## TaNbO5 (Pmn2_1): adjusting strain along [001] under uniaxial stress to reach a chosen mean nearest-neighbour distance

At which strain along [001] under uniaxial stress does the mean nearest-neighbour distance of TaNbO5 (Pmn2_1) come to 1.8792 Å, within 0.0007 Å? We answer this with PET-MAD-S 1.6 runs in UPET. We can run the calculations only at 0, +1, +2 and +3 %.

First run at +2 %: 1.8812 Å.

We know that stretching a crystal usually moves its atoms apart. With the value too high, the next setting is +1 %, and it returns 1.8775 Å. Neither +1 % nor +2 % gives a result within the tolerance of the target value, although 1.8792 Å lies between them and the two settings are neighbours. +1 % is closer, at 1.8775 Å. Drawing a straight line between the two results, the target falls at about +1.5 %.